We wish to determine the strain along [100] under uniaxial stress for which ScInN2 (Pna2_1) has a uniaxial stress of 1.539 GPa, allowing a tolerance of 0.300 GPa. Each trial is a calculation with PET-OMAD-S, carried out in UPET. The admissible settings for a run are -2.4, -1.2, +1.2 and +2.4 %. No other values can be treated.

Starting at +2.4 %, we obtain 2.794 GPa. We know from physics that more stretching needs more tensile stress. With the present value too high, the appropriate next setting is −1.2 %, and the calculation there gives −1.311 GPa. A straight line through the last two runs reaches the target at about +1.3 %. The nearest available setting is +1.2 %, which gives 1.421 GPa. This agrees with the target within the tolerance, and the search concludes.